### Candidates among crystals of space group Cm for a set formation energy

The target is a formation energy of -0.811 eV/atom with a tolerance of 0.030 eV/atom, among 12 crystals of space group Cm. Calculations use PET-OMat-S+D3(BJ) in UPET, one candidate at a time.

Known volumes per atom from earlier calculations, one per candidate:

```
candidate,volume per atom (Å³)
AlInSbP,26.930
TiSiGeN4,9.776
GaIn2SbAs2,28.562
Bi4AsTeSe3Br,29.808
Al3Ga2InP6,21.002
AlGa4N5,11.287
WMo2Se6,19.787
Al2In4SbAs5,27.467
SiGe5P6,19.317
Ga3Te2Se,28.237
Al3In3SbP5,24.067
GaIn3Se3S,27.290
```

Earlier results for crystals of space group Cm show that those with a larger volume per atom mostly have a higher formation energy. This guides the choice.

1. The first calculation, for SiGe5P6, gives a formation energy of -0.030 eV/atom.
2. The last result is above the target, so TiSiGeN4 follows, whose volume per atom of 9.776 Å³ is smaller. It yields -0.834 eV/atom.

With this result, the crystal fits the target of -0.811 eV/atom, and no further candidates are needed. The search took two runs.